The question here is at which biaxial strain in the (001) plane the mean nearest-neighbour distance of CdCu2SnO4 (C2/m) reaches 1.910 Å, within 0.002 Å. We answer it with PBEsol calculations in GPAW. The available settings are -2, -1, 0, +1 and +2 %, and no others can be run.

Starting at 0 %, we get 1.919 Å. So far the result is too high. The physics helps here: stretching a crystal usually moves its atoms apart. Following that, we go to -2 %, which gives 1.905 Å. The last two runs, joined by a straight line, point to about -1.3 %. So we take -1 %, the closest available setting, which gives 1.911 Å. This is close enough to the target of 1.910 Å, which ends the search after three runs.